Calculations with PBEsol in the unnamed code are used to find the strain along [11-20] under uniaxial stress that gives NbN (NiAs type) a volume per atom of 10.354 Å³, with a tolerance of 0.010 Å³. Runs are available at -1.5, 0, +1.5 and +3 % and at no intermediate or further settings.

Starting at 0 %, the calculated value is 10.437 Å³. Because stretching a crystal usually gives it more volume, a value that is too high indicates which side to search. The next setting was −1.5 %, and the result was 10.358 Å³. Since this is close enough to 10.354 Å³, the search is complete.